Calculations with r2SCAN in VASP 6.6.1 were used to determine the biaxial strain in the (001) plane at which the effective electron mass of Th2BrN2Cl (P2_1/m) reaches 0.679 mₑ, within 0.008 mₑ. No settings other than -3, -1.5, 0, +1.5 and +3 % were considered in the calculations.

First, a run at 0 % is performed, giving 0.710 mₑ. The result lies above the target. To find the direction, a second run is performed at +3 %, which yields 0.797 mₑ. The last two runs, joined by a straight line, place the target at about −1.1 %. At −1.5 %, the nearest setting available, 0.674 mₑ is obtained. The target 0.679 mₑ is thereby reached within the tolerance, and no further runs were made.